Biaxial strain in the (010) plane required for a given mean nearest-neighbour distance of ZrHf4N5 (R-3m)

At which biaxial strain in the (010) plane does ZrHf4N5 (R-3m) attain a mean nearest-neighbour distance of 2.2577 Å, within 0.0006 Å? The question was addressed by a series of AM05 calculations in SIESTA. Runs can be carried out at 0, +1, +2 and +3 % and at no other settings.

The search was started at 0 %, where a value of 2.2444 Å was obtained. As the result is too low and stretching a crystal usually moves its atoms apart, the search was moved accordingly. With +2 %, 2.2530 Å was obtained. Joining the last two results by a straight line puts the target at roughly +3.1 %. At +3 %, the nearest available setting, the result was 2.2574 Å. With this result inside the tolerance, the search was concluded after three runs.